**Selection of a crystal with a target formation energy from crystals of four elements**

This section describes a search among 14 crystals of four elements for a formation energy of -1.7539 eV/atom, with a tolerance of 0.0700 eV/atom. Calculations are performed with PBE in Quantum ESPRESSO 7.5, one candidate at a time. The following table lists the mean nearest-neighbour distance of every candidate, as known from earlier calculations.

```
candidate    structure  mean nearest-neighbour distance (Å)
Zn2SiGeP4          I-4                               2.3094
KNa2Nb3S9         P3m1                               2.4673
ScTaPb2S6         Pmma                               2.5506
SiGeSn2O8           Pm                               1.9168
Sr2LaNbO6       P4/mmm                               2.2702
AlGaSbAs           R3m                               2.5417
ZnFeNiSn          P4mm                               2.5964
Cd6Te2SeS3        P31m                               2.6330
Al4NiRhRu2        R-3m                               2.5457
GeSb2Te2Se2       Imm2                               2.7324
HfSnPb2O6          R3m                               2.1387
SrCu3Ru4O12       Im-3                               1.9898
TaNbCN              Cm                               2.2323
Na2LiOs2O6         R-3                               2.0704
```

Among crystals of four elements, earlier results show that the formation energy is mostly higher where the mean nearest-neighbour distance is larger. The candidates are chosen with this in mind.

For Al4NiRhRu2, the first candidate, the calculated formation energy is -0.8072 eV/atom. A smaller mean nearest-neighbour distance is sought in the next candidate because the last result lies above the target. This leads to TaNbCN, with 2.2323 Å, which gives -0.7306 eV/atom. The calculation of TaNbCN does not follow the rule of thumb, as the result moved away from the target. Other factors besides the mean nearest-neighbour distance are thus involved, and the search continues. A smaller mean nearest-neighbour distance is sought in the next candidate because the last result lies above the target. This leads to SiGeSn2O8, with 1.9168 Å, which gives -1.7563 eV/atom. This is within the tolerance around the target of -1.7539 eV/atom, so this crystal is the one sought. The search is ended after three runs.